# Finding a crystal with a set electron affinity among sheets that contain selenium

Among 10 sheets that contain selenium, we looked for an electron affinity of 4.315 eV to within 0.070 eV, calculating one candidate at a time with PBE in CP2K 2026.2. The crystal structures had been relaxed with PBE+D3(BJ) before these calculations. Earlier calculations had given the band gap for every candidate, as shown in the following table.

```json
[
  {"candidate": "WSeS", "form": "4 layers", "band gap (eV)": 0.843},
  {"candidate": "Ta2GaBiSe8", "form": "single layer", "band gap (eV)": 0.445},
  {"candidate": "ZrHf3Se4S4", "form": "single layer", "band gap (eV)": 0.652},
  {"candidate": "ZrHf3Se7S", "form": "single layer", "band gap (eV)": 0.532},
  {"candidate": "PtSnSe4", "form": "2 layers", "band gap (eV)": 0.616},
  {"candidate": "HfSn2Se6", "form": "2 layers", "band gap (eV)": 0.315},
  {"candidate": "W2Se3S", "form": "2 layers", "band gap (eV)": 1.333},
  {"candidate": "WMoTeSe3", "form": "2 layers", "band gap (eV)": 0.898},
  {"candidate": "HfSe2", "form": "5 layers", "band gap (eV)": 0.465},
  {"candidate": "PtSn2Se4S2", "form": "single layer", "band gap (eV)": 1.068}
]
```

Earlier results for sheets that contain selenium showed that those with a larger band gap mostly have a smaller electron affinity. This guided the choice of candidates.

A first calculation for HfSn2Se6 gave 5.586 eV. Since the result was too high, we chose WSeS, with a larger band gap (0.843 eV). Its result was 3.561 eV. Following a straight line through the last two points, we aimed for a band gap of about 0.646 eV. The nearest remaining crystal, ZrHf3Se4S4 at 0.652 eV, gave 5.178 eV. Between 0.652 eV and 0.843 eV was where the band gap of the wanted crystal should have been, according to the search rule and the results collected. When the search ended, no candidate left untried had a band gap in that range. The result nearest to it came from WSeS, at 3.561 eV.